This study identifies, by calculation, the biaxial strain in the (010) plane required for the strain normal to the plane of W3MoO12 (Pmmm) to equal 0.66 % within 0.10 %. All runs use r2SCAN as implemented in VASP. The search is restricted to the discrete settings -1.6, -0.8, +0.8 and +1.6 %.

A first run is performed at +1.6 % and gives -1.22 %. The present value is too low. Because a crystal that is stretched in a plane usually gets thinner across it, the appropriate next setting is -0.8 %, and this yields 0.62 %. The result agrees with 0.66 % to within the tolerance, so the search ends here, after two runs in total.